In this part I wanted to find out at which biaxial strain in the (0001) plane the minimum direct gap of SrCaNCl (R3m) reaches 3.39 eV, within 0.01 eV. To answer this I ran calculations with HSE06@PBE in GPAW. The crystal structures used here had already been relaxed with PBE. I could only run the calculations at 0, +1.2, +2.4 and +3.6 %.

The first calculation was at 0 %, and the result was 3.41 eV. I began with the extreme setting, but the value it gave was too high. All remaining settings lay on one side of it. With +2.4 % I obtained 3.32 eV. Between 0 % and +2.4 % the result passes the target, so I ran +1.2 % next. This gave 3.39 eV. Because this result is within the tolerance of the target, I did not need any further runs.

The table below lists all of my runs in the order I made them.

| strain (%) | minimum direct gap (eV) |
|---|---|
| 0 | 3.41 |
| 2.4 | 3.32 |
| 1.2 | 3.39 |